This section determines the biaxial strain in the (0001) plane for which CaY2CrO6 (R-3) has a mean nearest-neighbour distance of 1.9845 Å, with a tolerance of 0.0020 Å. The calculations were done with GPAW at the PBEsol level. Calculations are available only at the following settings: -3, -2, -1 and 0 %.

The search starts at 0 %, with a result of 2.0146 Å. Given that the present value is too high and that stretching a crystal usually moves its atoms apart, the appropriate next setting is -1 %. It gives 2.0039 Å.

The linear estimate is -2.8 %. The next run is therefore at -3 %, and it gives 1.9834 Å. This is within the tolerance, and the search ends.